The aim is a minimum direct gap of 5.220 eV for SiO2 (Pccn), within 0.010 eV, and the setting to vary is the biaxial strain in the (100) plane. Each run is an optB88-vdW calculation in SIESTA. Runs are possible at 0, +1, +2 and +3 %, and at no other settings.

The first run, at 0 %, gives 5.467 eV. My first run used a setting at one end of the range, and the value came out too high. That leaves settings on one side only, so I try +1 % next, which gives 5.409 eV. Right direction, too small a step. Moving on to +3 %, I find 5.219 eV. This is near enough to 5.220 eV, and the search is finished.